For HgF2 (fluorite), we search for the pressure that gives a density of 9.771 g/cm³ within 0.020 g/cm³. The runs use PBEsol in VASP. Calculations are available only at 0, 1.5, 3 and 6 GPa.

We start at 0 GPa. This gives 9.278 g/cm³. The current result is too low. It is known that pressure raises the density. The search therefore moves to 3 GPa, which gives 9.534 g/cm³. Drawing a straight line through the last two results points to about 5.8 GPa. At the nearest setting, 6 GPa, the result is 9.767 g/cm³. It matches the target of 9.771 g/cm³ within the tolerance. No further runs are needed.

A full list of the runs, in order, is given below.

```json
[
  {"pressure (GPa)": 0, "density (g/cm³)": 9.278},
  {"pressure (GPa)": 3, "density (g/cm³)": 9.534},
  {"pressure (GPa)": 6, "density (g/cm³)": 9.767}
]
```